To find the biaxial strain in the (010) plane giving Hg2SeS (Cm) a mean nearest-neighbour distance of 2.5843 Å (tolerance 0.0010 Å), a series of PET-OMAD-S calculations was run in UPET. Settings other than 0, +0.8, +1.6 and +2.4 % cannot be run.

At +2.4 %, the calculated value is 2.5913 Å.

Given that the present value is too high and that stretching a crystal usually moves its atoms apart, the appropriate next setting is +0.8 %. It gives 2.5772 Å.

A straight line through the last two points meets the target at about +1.61 %, so the next run is at +1.6 %, the nearest available setting. It gives 2.5839 Å.

The result is within the tolerance, so no further runs are needed. Total: three runs.